Among 9 crystals that contain copper, the task is to find one with a shear modulus of 52 GPa, within 2 GPa. Candidates were run with PBE in the unnamed code, one by one.

For reference, here is the volume per atom of every candidate, taken from previous calculations.

```
candidate,structure,volume per atom (Å³)
Li2CuWMoO8,P1,11.29
GaCd2CuS4,I-42m,22.41
Sc2InCuO4,P-6m2,13.87
Cu3PtSn4,P2/m,19.79
In2CuAgSe4,I-4,27.12
CdCu3SeS3,Amm2,20.21
BaLaCu2O6,P4/mmm,12.12
CuAgSn,I4/mmm,19.03
MgCu2SiS4,Pmn2_1,19.06
```

For crystals that contain copper, previous calculations suggest a simple rule: where the volume per atom is larger, the shear modulus is mostly lower. The next candidate is picked accordingly.

1. The search begins with GaCd2CuS4, which gives 24 GPa.
2. The result lies below the target. We therefore moved to a smaller volume per atom and tried BaLaCu2O6 (12.12 Å³), which gives 73 GPa.
3. Since the value is too high, the next candidate should have a larger volume per atom. That is CuAgSn, at 19.03 Å³, and it yields 14 GPa.
4. Drawing a straight line through the two most recent results gives a volume per atom of roughly 14.58 Å³. Among those left, Sc2InCuO4 (13.87 Å³) is nearest, and its result is 53 GPa.

So this is the crystal we were after, and no further candidates need checking.